# Control of density in TiMoN2 (Imm2) by biaxial strain in the (001) plane

The task is to determine the biaxial strain in the (001) plane at which the density of TiMoN2 (Imm2) reaches 7.383 g/cm³, within 0.010 g/cm³. This is addressed by calculations with r2SCAN in GPAW. Calculations are available only at the following settings: -2.4, -1.6, -0.8 and 0 %.

An initial run is made at −1.6 % and gives 7.472 g/cm³.

At this stage the result is too high. It is known that stretching a crystal usually lowers its density. The search therefore moves to −0.8 %, where the value is 7.380 g/cm³.

The result is close enough to the target, and the search stops after two runs.

An interpolation between the runs places the exact value of 7.383 g/cm³ at approximately −0.826 %.